Using PBEsol in VASP, we search for the share of Ta replaced by Nb at which the lattice parameter b of Ta2O5 (Pbam) equals 12.0312 Å to within 0.0040 Å. The only settings at which we can run the calculation are 0, 25, 50, 75 and 100 %.

Our first run is made at 0 % and returns 11.9597 Å. A value that is too low at an end of the range tells us which way to go, since settings exist on one side only. The next step is 50 %, and this run gives 11.9881 Å. Since the last step helped but did not reach the target, we go further, to 75 %, where the calculation gives 12.0062 Å. The last step went in the right direction but not far enough, so we move further on, to 100 %. It gives 12.0303 Å. The result therefore lies close enough to the target of 12.0312 Å, and we stop after four runs.